For Si2GeO6 (C222), the biaxial strain in the (001) plane giving a strain normal to the plane of 0.8 %, to within 0.1 %, was sought through a series of calculations with PET-OMat-S in UPET. The runs were restricted to the following settings: -1, -0.5, +0.5 and +1 %.

A first calculation at -1 % yielded 1.2 %. The value so far was too high. Since a crystal that is stretched in a plane usually gets thinner across it, the next run used -0.5 %, which gave 0.6 %. No setting met the tolerance. The target of 0.8 % fell between the results for the neighbouring settings -1 % and -0.5 %, yet both missed it. -0.5 % came closest, at 0.6 %. Linear interpolation between the two placed the target at about -0.67 %.